**Locating a target density for Ca2Au2Pb (P4/mbm) by scanning the strain along [110] under uniaxial stress**

For Ca2Au2Pb (P4/mbm), the strain along [110] under uniaxial stress giving a density of 9.25 g/cm³ within 0.01 g/cm³ is sought through PBEsol calculations in VASP. Runs are available at -1, 0, +1 and +2 % and at no intermediate values.

The first run, at 0 %, gives 9.32 g/cm³. Because stretching a crystal usually lowers its density, a result that is too high points to +2 % as the next setting. This run gives 9.25 g/cm³. Agreement with the target of 9.25 g/cm³ is within the tolerance, which concludes the search after two runs.